At which thickness of a film with (001) faces does the minimum direct gap of MgO (rock salt) reach 4.330 eV, within 0.009 eV? We answer this with r2SCAN calculations in VASP. The choice of settings is limited to 6.2, 8.3, 10.4 and 12.5 Å.

The search begins at 6.2 Å, with a result of 4.152 eV. The first result, taken at an end of the range, was too low. This leaves only one direction open. Running with 8.3 Å gives 4.249 eV.

Still on the same side of the target, we go on to 10.4 Å. This gives 4.294 eV. The direction was right, the step too short. Going further to 12.5 Å gives 4.328 eV. The value is close enough to the target, so the search ends after four runs.